### Target elastic constant C11 within crystals of space group P4/mmm

Calculations with PBEsol in VASP, one candidate at a time, look for an elastic constant C11 of 167 GPa within 10 GPa among 10 crystals of space group P4/mmm. The volume per atom of the candidates, from earlier calculations:

| candidate | volume per atom (Å³) |
|---|---|
| BaZr2PbO6 | 14.427 |
| Al5CuRuW | 14.028 |
| MnHg | 17.199 |
| FeSi2 | 12.217 |
| TiTa3Ru2 | 15.854 |
| LiAgSe | 22.974 |
| BaSrZr2O6 | 14.416 |
| LiTiO2 | 8.471 |
| TaNbP2 | 15.796 |
| CsMg4As2P | 25.695 |

Among crystals of space group P4/mmm, those with a larger volume per atom have mostly had a lower elastic constant C11 in earlier results, which guides the search.

TaNbP2 first. Its elastic constant C11 comes out as 308 GPa.

The value is above the target, so the next candidate has a larger volume per atom. This is LiAgSe (22.974 Å³), which gives 38 GPa.

Since the result falls short, the next pick has a smaller volume per atom: MnHg at 17.199 Å³, yielding 95 GPa.

Below the target, so a smaller volume per atom is tried next. TiTa3Ru2, at 15.854 Å³, gives 285 GPa.

Search ended without a match after four runs. The results so far and the search rule place the wanted volume per atom between 15.854 Å³ and 17.199 Å³, but no untried candidate falls in that range. Closest result: MnHg, with 95 GPa.